## A search among crystals that contain potassium for a given band gap

One of 10 crystals that contain potassium with a band gap of 3.6 eV, within a tolerance of 0.2 eV, is sought. The candidates are calculated in turn with HSE06@PBE, using GPAW 26.7.0. Prior to these calculations, the structures had been relaxed with PBE.

For all candidates the mean atomic mass is known in advance. The values are given in the following table.

```
candidate,mean atomic mass (u)
Rb3KCl2F2 (Pm),50.5
K5NaSe3 (P-62m),50.6
KNaTaNbO6 (F-43m),43.2
KCl (P6_3/mmc),37.3
K4LiGaF8 (C2/m),27.5
KBe2BO3F2 (R32),17.1
K2Hg3Ge2Te8 (C2),123.1
RbKCd2F6 (Fm-3m),46.3
KIn2MoF6 (Fm-3m),47.9
CsKPtBr3Cl3 (R3m),79.2
```

Among crystals that contain potassium, earlier results indicate that the band gap is mostly smaller where the mean atomic mass is higher. The candidates are selected with this in mind. The first candidate is K5NaSe3, for which a band gap of 1.9 eV is obtained. A crystal with a lower mean atomic mass is needed because the last value is too low. The choice falls on K4LiGaF8 (mean atomic mass 27.5 u), which gives 6.9 eV. From a straight line through the two most recent results, a mean atomic mass of about 42.7 u is expected to meet the target. The next candidate is KNaTaNbO6, whose mean atomic mass of 43.2 u comes closest, and the result is 3.7 eV. This crystal is therefore the one that was sought, and the search ends.